Finding the strain along [0001] under uniaxial stress that gives GeSn (P3m1) a chosen mean nearest-neighbour distance

At what strain along [0001] under uniaxial stress does the mean nearest-neighbour distance of GeSn (P3m1) reach 2.5777 Å, to within 0.0009 Å? We answer this with GFN1-xTB calculations in tblite. Calculations are available only at -3.6, -2.4, -1.2 and 0 %, so the answer has to be one of these settings.

The search opens with a run at 0 %, which gives 2.5955 Å. Because stretching a crystal usually moves its atoms apart and the current value is too high, the search moves to -2.4 %. The result there is 2.5831 Å. Drawing a straight line through the last two results, we expect the target near -3.4 %. We therefore run at -3.6 %, the closest available setting, and obtain 2.5776 Å. This is within the tolerance, so the search ends here.

The following table summarises each run in turn, from first to last.

<table>
<tr><th>strain (%)</th><th>mean nearest-neighbour distance (Å)</th></tr>
<tr><td>0</td><td>2.5955</td></tr>
<tr><td>-2.4</td><td>2.5831</td></tr>
<tr><td>-3.6</td><td>2.5776</td></tr>
</table>